The task is to determine the biaxial strain in the (0001) plane at which the in-plane stress of GaInAsP (R3m) reaches -2.85 GPa, within 0.30 GPa. This is addressed by calculations with PBE in VASP. Calculations are available only at the following settings: -2, -1, +1 and +2 %.

An initial run is made at -1 % and gives -1.38 GPa. With the result too high, the next setting is chosen on the side indicated by physics: more stretching needs more tensile stress. The run at -2 % returns -2.87 GPa. With -2.87 GPa at -2 %, the result lies within the tolerance, and the search is concluded after two runs.